This section looks for the strain along [010] under uniaxial stress at which Cs2Tl2Br3Cl3 (Fmm2) has a minimum direct gap of 1.48 eV. A deviation of 0.01 eV is allowed. The calculations use r2SCAN in VASP 6.6.1. Runs are possible only at the following settings: -1.6, -0.8, 0, +0.8 and +1.6 %.

I started at +0.8 %. This gives 1.53 eV.

The first result is too high. It is not yet clear which way to go. To find out, a run at -0.8 % follows. It gives 1.48 eV. The result matches 1.48 eV within the tolerance. So the search stops after two runs.